This search looks for the number of layers that gives B4PN3 (R-3m) a band gap of 2.79 eV, allowing 0.03 eV. All runs are done in GPAW with PBE+D3(BJ). The available settings are restricted to 1, 2, 3 and 5 layers.

The search starts at 3 layers, which gives 2.61 eV. Since the value is too low and its dependence on the setting is not yet known, a second run is made at 2 layers. It gives 2.80 eV. With this result inside the tolerance of the target, the search is complete.